To find which of 12 crystals of space group Imma has a formation energy of -1.667 eV/atom within 0.070 eV/atom, we run PBE+U calculations in VASP 6.6.1, one candidate at a time.

The volume per atom of every candidate is already known from earlier calculations. The table below collects these values.

```
candidate,volume per atom (Å³)
KAlCoF6,14.48
CsVHgF6,18.21
MnCu2O4,12.55
Ba2CrAlO5,14.42
ScMn2O4,12.22
CoNiSnO4,11.81
MnZnInO4,12.33
RbZnFeF6,16.22
CsVCdF6,18.51
LiCoPbO4,12.05
CoAgSnO4,12.23
CsVZnF6,16.75
```

Among crystals of space group Imma, earlier results indicate that the volume per atom and the formation energy tend to move in opposite directions. This is used to guide the choice. Our first calculation, for Ba2CrAlO5, yields -2.996 eV/atom. Too low, so a smaller volume per atom is called for. The next choice is CoNiSnO4, at 11.81 Å³, and it yields -1.650 eV/atom. This crystal fits the target of -1.667 eV/atom, which ends the search.